The aim was to identify, among 13 crystals of space group R-3m, a crystal whose density is 5.107 g/cm³ to within 0.200 g/cm³, with each candidate calculated in turn by PBEsol in VASP. For every candidate, the mean atomic mass was available beforehand and is given below.

| candidate | mean atomic mass (u) |
|---|---|
| Mn4AgO8 | 35.0 |
| Li4AlAgPd2 | 46.9 |
| Li3Ga2 | 32.1 |
| RuW | 142.5 |
| LaMgPO | 52.5 |
| CsTmS2 | 91.5 |
| MgZnTe2 | 86.2 |
| MgIn | 69.6 |
| LiSbTe2 | 96.0 |
| Mg3ZnO4 | 25.3 |
| ZrHfN2 | 74.4 |
| Al3Rh | 46.0 |
| NbCu | 78.2 |

Among crystals of space group R-3m, a higher mean atomic mass has mostly gone with a higher density in earlier results, and the choice of candidates is guided by this. We began with ZrHfN2, whose density comes out as 10.681 g/cm³. As the result is too high, Mg3ZnO4 was taken next because of its lower mean atomic mass, 25.3 u, and it gives 4.449 g/cm³. A linear estimate from the last two results places the target near a mean atomic mass of 30.5 u. The closest remaining candidate is Li3Ga2, with 32.1 u. It gives 3.635 g/cm³. The result for Li3Ga2 runs counter to the rule of thumb and lies further from the target, so the mean atomic mass does not settle the matter by itself. Since the result falls short of the target, we moved to a higher mean atomic mass and calculated Al3Rh (46.0 u), obtaining 5.058 g/cm³. The search therefore ends with this crystal, which is the one that was sought.